Calculations with r2SCAN+SOC in the unnamed code are used to find the share of Sn replaced by Pb at which SiGeSn2 (Pmm2) has a density of states near the Fermi level of 0.106 states/eV per atom, within 0.010 states/eV per atom. The calculations were performed on structures relaxed in advance with LDA. The available settings are limited to 0, 25, 50, 75 and 100 %.

The first run, at 0 %, gives 0.061 states/eV per atom. The first run was made at one end of the available settings, and its value was too low. Only settings on one side remain, so 50 % was run next. It gave 0.185 states/eV per atom.

By linear estimate, the target should be reached at about 18 %. The next run is therefore made at 25 %, which gives 0.102 states/eV per atom. The result is close enough to 0.106 states/eV per atom, so the search is ended. In total, three runs were made.

The runs described above are collected in the following table in chronological order.

```
share replaced (%)  DOS within 0.4 eV of the Fermi level (states/eV per atom)
0                                                                       0.061
50                                                                      0.185
25                                                                      0.102
```